The question is which pressure brings the density of AlInCdO4 (R3m) to 6.42 g/cm³, within 0.03 g/cm³. Each run uses PBE in CP2K. The search is limited to runs at 0, 5, 10 and 15 GPa.

The first run, at 0 GPa, gives 5.90 g/cm³.

The current value is too low. As pressure raises the density, the search steps to 5 GPa and obtains 6.09 g/cm³.

The last two runs, joined by a straight line, point to about 13.7 GPa. 15 GPa is the closest available and gives 6.43 g/cm³.

That is close enough to 6.42 g/cm³, within tolerance, so no further run is made.